**An electron affinity target and a screen of films with (100) faces**

Among 13 films with (100) faces, which one reaches an electron affinity of 2.4 eV, within 0.1 eV? Candidates are calculated one by one with PBE+D4 in CP2K 2026.2. All calculations start from structures already relaxed with PBEsol. Based on earlier calculations, the candidates have the following band gap:

| candidate | crystal structure | film | band gap (eV) |
|---|---|---|---|
| CsCNO(100) | Pnma | 11.7 Å | 4.4 |
| Al5As3P2(100) | Imm2 | 7.9 Å | 1.3 |
| CsSrBr3(100) | Pnma | 12.6 Å | 4.1 |
| AlGa4As5(100) | I-4 | 18.0 Å | 0.9 |
| Sr4Sb2O(100) | I4/mmm | 4.9 Å | 0.9 |
| Ga3In3As5N(100) | – | 12 Å, N at the surface | 0.6 |
| In5Sb2As3(100) | I-4m2 | 8.9 Å | 0.7 |
| MgH2(100) | rutile | 20.1 Å | 3.2 |
| Zn3SeS2(100) | Imm2 | 5.8 Å | 2.3 |
| Ga3In3SbAs5(100) | – | 12 Å, Sb at the surface | 1.0 |
| CsAg3S2(100) | C2/m | 21.9 Å | 0.5 |
| SiO2(100) | Pna2_1 | 5.1 Å | 6.8 |
| GaInAs2(100) | – | 12 Å, As at the surface | 0.9 |

Among films with (100) faces, a larger band gap mostly goes with a smaller electron affinity, at least in earlier results. That is a useful guide here.

1. First up is CsCNO(100), which gives 1.3 eV.
2. The value falls short, so the choice falls on Zn3SeS2(100), which has a smaller band gap of 2.3 eV. It gives 3.6 eV.
3. Based on a straight line through the previous two results, a band gap of about 3.4 eV should do it. That makes MgH2(100) (3.2 eV) the best choice left, and it gives 3.0 eV.
4. From a linear estimate, the target should be near a band gap of 4.1 eV. Among the remaining crystals, CsSrBr3(100) (4.1 eV) is closest and gives 2.5 eV.

Close enough: this is the crystal that was wanted.